Goal: a maximum zone-centre vibration frequency of 425.40 cm⁻¹ (tolerance 5.00 cm⁻¹) for MoP (WC type), by adjusting the share of P replaced by As. Method: r2SCAN in the unnamed code. Only the settings 0, 33.3, 66.7, 83.3 and 100 % are open to me for calculations.

I began with a run at 0 %, which gave 438.34 cm⁻¹. Because the first result was too high at the extreme setting, only one side of the range is left to search. I took 33.3 % next and obtained 415.60 cm⁻¹. This search stops without a setting that meets the tolerance. The target of 425.40 cm⁻¹ falls between the results of the adjacent settings 0 % and 33.3 %, and neither is close enough. The best available is 33.3 %, which gave 415.60 cm⁻¹. A linear estimate between them places the target at about 19 %.